Choosing the biaxial strain in the (001) plane at which SiSe2 (Ibam) attains a required minimum optical phonon frequency

This section looks for the biaxial strain in the (001) plane at which the minimum optical phonon frequency of SiSe2 (Ibam) comes to 54.42 cm⁻¹ (to within 0.60 cm⁻¹). The calculations use rev-vdW-DF2 in VASP. The choice of settings is limited to -1.5, -0.75, 0, +0.75 and +1.5 %, and no further values can be calculated.

We begin at +0.75 %, which gives 51.41 cm⁻¹. This is below the target. With only one result, the direction is not yet known, so a second run at 0 % is needed. It yields 54.07 cm⁻¹. That is close enough to the target to count, and the search ends here.